Which of these 12 single layers has an electron affinity of 3.759 eV, within 0.050 eV? I calculate the electron affinity one candidate at a time, with PW91 in Quantum ESPRESSO. I relaxed all crystal structures with PBEsol before these calculations.

I start from the band gaps calculated earlier for each candidate.

| candidate | band gap (eV) |
|---|---|
| Bi3SbTe6 | 0.89 |
| BiSbTeSe2 | 0.89 |
| GaTe | 1.51 |
| GaS | 2.57 |
| ZrNCl | 1.95 |
| GaSe | 2.10 |
| HfSnS4 | 0.30 |
| SiGe5P6 | 1.77 |
| SiGe10P12C | 1.27 |
| ZrIN | 0.71 |
| HfSeS | 0.76 |
| ZrBrN | 1.68 |

Previous results for single layers link band gap and electron affinity. Those with a larger band gap mostly have a smaller electron affinity, and I choose on that basis. I start with SiGe5P6. Its electron affinity comes out at 3.906 eV. The result is above the target, so the next pick has a larger band gap. That is ZrNCl, with 1.95 eV, and it gives 4.739 eV. ZrNCl went the wrong way, contrary to the rule of thumb. The band gap does not decide everything. The search goes on. Since the result is above the target, I picked GaS, whose band gap is larger, at 2.57 eV. It came out at 3.772 eV. This crystal meets the target. Done after three runs.